To find a crystal with a mean nearest-neighbour distance of 2.1834 Å (within 0.0400 Å) among 13 crystals of space group P-43m, I ran WC calculations in SIESTA 5.4.2, one candidate after another.

For guidance, the table below gives the known mean atomic mass of each candidate.

| candidate | mean atomic mass (u) |
|---|---|
| Si5Ge3 | 44.8 |
| ZnCd3Te4 | 114.1 |
| SiC7 | 14.0 |
| CrReO4 | 50.4 |
| AlIn3Sb4 | 107.3 |
| VCu3Se4 | 69.7 |
| VCu3S4 | 46.2 |
| Al3GaSb4 | 79.7 |
| Sc3AlN4 | 27.2 |
| Mg3CdSe4 | 62.7 |
| VCu3Te4 | 94.0 |
| MgHg3Te4 | 142.1 |
| GaIn3Sb4 | 112.7 |

For crystals of space group P-43m, previous results suggest that where the mean atomic mass is higher, the mean nearest-neighbour distance is mostly larger too. I let that guide the search.

The first candidate was GaIn3Sb4, with a mean nearest-neighbour distance of 2.7475 Å. That is too high, so the next candidate had a lower mean atomic mass: CrReO4, at 50.4 u. It gave 1.8112 Å. A straight line through the last two results puts the target at a mean atomic mass of about 75.2 u. Of those left, Al3GaSb4 comes nearest with 79.7 u, and it gave 2.6750 Å. A linear estimate from the last two points suggests a mean atomic mass of roughly 63.0 u. The closest remaining candidate is Mg3CdSe4 at 62.7 u, which gave 2.5985 Å. I've come to the end of the search without finding a match. Going by the results so far and the rule we've been searching by, the crystal we want should have a mean atomic mass between 50.4 u and 62.7 u, but none of the candidates I haven't yet tried falls in that range. Over four runs in all, the nearest I got was CrReO4, at 1.8112 Å.